The lattice parameter c of Ti2AlCu (Cmmm) depends on the pressure. We seek the setting that gives 2.82 Å, within 0.01 Å, using calculations with PBEsol in VASP. Calculations are available only at the following settings: 0, 2, 4 and 6 GPa.

The calculation at 0 GPa, our starting point, gives 2.87 Å. Because pressure usually shortens the lattice parameters, a result that is too high tells us on which side of the current setting to look. The next run uses 4 GPa and yields 2.84 Å. Drawing a straight line through the two most recent points, we expect the target at roughly 6.7 GPa. The closest setting we can use is 6 GPa. It gives 2.82 Å. This value is close enough to 2.82 Å, and the search is complete after three runs.

For reference, the table below lists every run described above, in the order in which it was made.

\begin{tabular}{lr}
\hline
pressure (GPa) & c (Å) \\
\hline
0 & 2.87 \\
4 & 2.84 \\
6 & 2.82 \\
\hline
\end{tabular}